### A search among crystals that contain magnesium for a given mean nearest-neighbour distance

We look among 12 crystals that contain magnesium for one with a mean nearest-neighbour distance of 2.6087 Å, within 0.0300 Å. The mean nearest-neighbour distance is calculated for one candidate at a time, with HSE06 in VASP 6.6.1.

For each candidate, the known mean atomic mass is given below.

```json
[
  {"candidate": "MgCdSe2", "structure": "R3m", "mean atomic mass (u)": 74},
  {"candidate": "MgO", "structure": "rock salt", "mean atomic mass (u)": 20},
  {"candidate": "MgZn2Al3Sb3Te3", "structure": "Cm", "mean atomic mass (u)": 82},
  {"candidate": "MgSnPbSe3", "structure": "P3m1", "mean atomic mass (u)": 98},
  {"candidate": "MgTiN2", "structure": "R-3m", "mean atomic mass (u)": 25},
  {"candidate": "Mg2AlCuS4", "structure": "I-42m", "mean atomic mass (u)": 33},
  {"candidate": "MgBe2As2", "structure": "P-3m1", "mean atomic mass (u)": 38},
  {"candidate": "MgCdGe", "structure": "half-Heusler", "mean atomic mass (u)": 70},
  {"candidate": "Mg5TeS4", "structure": "I4/m", "mean atomic mass (u)": 38},
  {"candidate": "Mg5TeSe3S", "structure": "Cm", "mean atomic mass (u)": 52},
  {"candidate": "Mg5ZnO6", "structure": "P-6m2", "mean atomic mass (u)": 24},
  {"candidate": "MgS", "structure": "P4_2/mnm", "mean atomic mass (u)": 28}
]
```

Earlier results for crystals that contain magnesium show that a higher mean atomic mass mostly goes with a larger mean nearest-neighbour distance. This guides the choice. A first calculation, for MgBe2As2, gives 2.3813 Å. Since this is too low, a crystal with a higher mean atomic mass is taken next: MgCdGe, with a mean atomic mass of 70 u, which gives 2.7879 Å. The last two results suggest, by a linear estimate, a mean atomic mass of about 56 u. Mg5TeSe3S is closest among those left, at 52 u. It yields 2.6355 Å. It meets the target within the tolerance. The search ends after three runs.